This search aims to find the strain along [010] under uniaxial stress at which Sc4InN5 (C2/m) attains a volume per atom of 11.491 Å³, to within 0.005 Å³, using PET-MAD-S 1.6 calculations in UPET. Only the settings -1.5, -1, -0.5 and 0 % were available for the calculations, and any answer must be drawn from them.

A first calculation at -1.5 % gives 11.452 Å³. The value so far was too low. Because stretching a crystal usually gives it more volume, the next run used -1 %, which gave 11.488 Å³. The search ends at -1 %, where the result of 11.488 Å³ meets the target of 11.491 Å³, after two runs.